### Finding the pressure that gives AlPt (P2_13) the wanted change in volume per atom

At which pressure does the change in volume per atom of AlPt (P2_13) reach -4.41 %, within 0.20 %? We answer this with calculations using SevenNet-l3i5 in SevenNet. The available settings are 3, 6, 9 and 12 GPa, and runs can only be done at these values.

The first run, at 6 GPa, gives -2.99 %. That is too high, and one run alone does not tell us which way to go, so we make a second run at 12 GPa. It gives -5.54 %. A straight line through the last two runs reaches the target at about 9.3 GPa. The nearest setting available is 9 GPa, and it gives -4.31 %. Good, that lies within the tolerance of the target value. The search ends here.